### Matching a chosen volume per atom within a set of crystals of 5 elements

The question here is which of 14 crystals of 5 elements has a volume per atom of 24.9 Å³, within 0.9 Å³. We calculate the volume per atom one candidate at a time, with rev-vdW-DF2 in VASP. The following table gives the mean atomic mass of each candidate, known before the search starts.

```
candidate             mean atomic mass (u)
Ag2C2SN2O (Pm)                       39.48
Ga2In2Te2SeS (Cm)                    91.91
Sn4SbAs3Te8S2 (Cm)                  105.90
CuSnH12N2O6 (P-1)                    14.47
GeSnBi2Sb2Te8 (C2/m)                133.83
Ge3SnTeSe2S (Pm)                     81.78
CuPbH12N2O6 (P-1)                    18.49
NbReWMoS8 (Pmm2)                     67.95
Au2C2SN2O (Pm)                       61.75
W3MoTeSe3S4 (Pm)                     95.02
GeSnSb4Te4S4 (Cm)                    94.07
Cu2C2SN2O (Pm)                       28.40
ZrHfTeSeS2 (Pm)                      90.07
Bi2Sb2Te3SeS2 (Cm)                  118.74
```

In earlier results for crystals of 5 elements, the volume per atom was mostly larger where the mean atomic mass was higher. We use that to pick the next candidate.

Our first calculation is for Sn4SbAs3Te8S2, with a result of 28.9 Å³.

The result is above the target. Next is ZrHfTeSeS2, whose mean atomic mass is lower at 90.07 u, and it comes out at 25.0 Å³.

Since the value is within the tolerance, this is the crystal the search was meant to find.